The goal is a longitudinal speed of sound of 4.38 km/s, with a tolerance of 0.10 km/s. We go through 8 crystals of space group P6_3mc one at a time and calculate the longitudinal speed of sound with PBE in the unnamed code.

The mean atomic mass of each candidate is already known and appears in the table below.

```json
[
  {"candidate": "MgO", "mean atomic mass (u)": 20},
  {"candidate": "ZnO", "mean atomic mass (u)": 41},
  {"candidate": "ScGa2N3", "mean atomic mass (u)": 38},
  {"candidate": "ScNbInC", "mean atomic mass (u)": 66},
  {"candidate": "CdO", "mean atomic mass (u)": 64},
  {"candidate": "ZnS", "mean atomic mass (u)": 49},
  {"candidate": "CdS", "mean atomic mass (u)": 72},
  {"candidate": "TiNbAlC", "mean atomic mass (u)": 45}
]
```

The choice follows a trend in earlier results for crystals of space group P6_3mc: where the mean atomic mass is higher, the longitudinal speed of sound is mostly lower.

The first candidate is ZnO, with a longitudinal speed of sound of 5.79 km/s.

Since the value is too high, the next choice is CdO, with a higher mean atomic mass of 64 u. The calculation returns 4.31 km/s.

This meets the target of 4.38 km/s, and the search stops after two runs.